Finding the share of Ga replaced by Al at which Ga2Pt (antifluorite) reaches a target maximum zone-centre vibration frequency

To find the share of Ga replaced by Al that gives Ga2Pt (antifluorite) a maximum zone-centre vibration frequency of 201 cm⁻¹ (within 6 cm⁻¹), I ran a series of PBEsol calculations in the unnamed plane-wave code. Of all the settings one might want, only 0, 12.5, 50, 75 and 100 % can actually be computed.

The first run, at 100 %, gives 324 cm⁻¹. At an end of the range, the first value was too high. There is nothing further out to try, so the search steps inward to 50 %, where the value is 278 cm⁻¹.

That moved in the right direction but not far enough. Going further, to 12.5 %, gives 274 cm⁻¹. The change was in the right direction, only too small. Continuing to 0 % gives 199 cm⁻¹. That counts as a match for the target, and the search is finished after four runs.